Tuning the mean nearest-neighbour distance of TaVO4 (Cmmm) by biaxial strain in the (001) plane

This search aimed to find the biaxial strain in the (001) plane that brings the mean nearest-neighbour distance of TaVO4 (Cmmm) to 1.997 Å, within 0.001 Å. All runs used PBE in VASP 6.6.1. Runs were only possible at -0.8, 0, +0.8 and +1.6 %.

At 0 %, the first calculation gave 2.003 Å. Because stretching a crystal usually moves its atoms apart and the last result was too high, the next setting followed directly: −0.8 %. Its run gave 1.997 Å. It lay within the tolerance, and the search stopped there.